Which of the crystals of space group R-3m that contain nitrogen has the wanted band gap

You want to know which of 14 crystals of space group R-3m that contain nitrogen comes to a band gap of 0.40 eV, give or take 0.07 eV. I work through them one at a time with PBE in the unnamed plane-wave code. I start from the known mean atomic mass of the candidates, listed here.

| candidate | mean atomic mass (u) |
|---|---|
| NbMoN2 | 54.22 |
| Y3AlN4 | 43.72 |
| Sc3InN4 | 38.21 |
| TaNb4N5 | 62.26 |
| Y2ScGaN4 | 43.56 |
| TiMoN2 | 42.96 |
| Sc4InN5 | 36.47 |
| Sc3GaN4 | 32.58 |
| Al3In2N5 | 38.06 |
| InAlN2 | 42.45 |
| Nb3Ru2N5 | 55.09 |
| Sc4AlN5 | 27.68 |
| Sc4GaN5 | 31.96 |
| Zr2Nb3N5 | 53.12 |

I let earlier results for crystals of space group R-3m that contain nitrogen guide the choice. In those, the band gap is mostly smaller where the mean atomic mass is higher.

The first candidate is InAlN2, with a band gap of 1.69 eV. Since the result lies above the target, I pick Nb3Ru2N5, whose mean atomic mass is higher at 55.09 u. It gives 0.00 eV. Going by a straight line through the last two results, the target lies near a mean atomic mass of 52.10 u. The closest remaining candidate is Zr2Nb3N5, at 53.12 u, which gives 0.00 eV. The result falls short, so a crystal with a lower mean atomic mass comes next. For Y3AlN4 (43.72 u) I get 0.41 eV. This meets the target 0.40 eV within the tolerance, and the search ends with this crystal.